# Screening crystals of space group P2 for a set effective electron mass

Which of 9 crystals of space group P2 has an effective electron mass of 0.38 mₑ, within 0.07 mₑ? We calculate the effective electron mass with PBEsol in the unnamed plane-wave code, one candidate at a time.

Earlier calculations give us a starting point: the band gap of each candidate, shown in the table below.

```
candidate	band gap (eV)
SiSn3O8	1.647
TaNbBi2O8	2.388
Sc2TaNbO8	3.724
Na6WSiO8	3.059
HfSiSnO6	3.476
SiCO4	6.422
SiGeSn2O8	2.038
LuTa2InO8	3.599
MgTa2SiO8	3.362
```

Among crystals of space group P2, a larger band gap usually goes with a larger effective electron mass, according to earlier results. This helps us decide which candidate to try next.

1. Starting with TaNbBi2O8, we find an effective electron mass of 1.32 mₑ.
2. Too high. The next candidate should have a smaller band gap, so we pick SiSn3O8, with 1.647 eV, and get 0.21 mₑ.
3. A linear estimate from the last two results suggests a band gap of roughly 1.760 eV. SiGeSn2O8, with 2.038 eV, is the nearest candidate left, and its result is 0.23 mₑ.

Here the search stops. If we follow the rule that guided it and take the results so far into account, the wanted crystal should have a band gap no lower than 2.038 eV and no higher than 2.388 eV. No untried candidate lies in that interval. Our closest result was for SiGeSn2O8, which gave 0.23 mₑ.